# Finding the biaxial strain in the (001) plane that gives LuAlGa2O6 (Cm) a target in-plane stress

For LuAlGa2O6 (Cm), we search for the biaxial strain in the (001) plane that gives an in-plane stress of -4.679 GPa within 0.300 GPa, using PET-OMAD-S in UPET 0.3.1. Runs exist only at the following settings: -3, -1.5, +1.5 and +3 %.

We start at +3 % and obtain 7.336 GPa. The current value is too high, and more stretching needs more tensile stress. The search therefore continues with -1.5 %, where it finds -3.784 GPa. That step points the right way but falls short, so we go further, to -3 %, which yields -4.498 GPa. That matches the target of -4.679 GPa within the tolerance, and the search ends after three runs.